The question was at which biaxial strain in the (111) plane the minimum direct gap of Si3Ge4Sn (P-43m) comes to 1.174 eV, within 0.010 eV. We answered it with B3PW91 calculations in PySCF 2.15.1. The crystal structures had been relaxed beforehand with a different method, PBEsol. Calculations are available only at -2.25, -1.5, -0.75 and 0 %.

The first run, at 0 %, gave 1.468 eV.
Starting at the limit of the range, the first run gave too high a value. The remaining settings all lie on one side of it. Of these, −0.75 % comes next. Its run gives 1.399 eV.
The last step went the right way but not far enough, so the next run was at −2.25 %, further on. It gave 1.179 eV.
This meets the tolerance. In total, the search required three runs.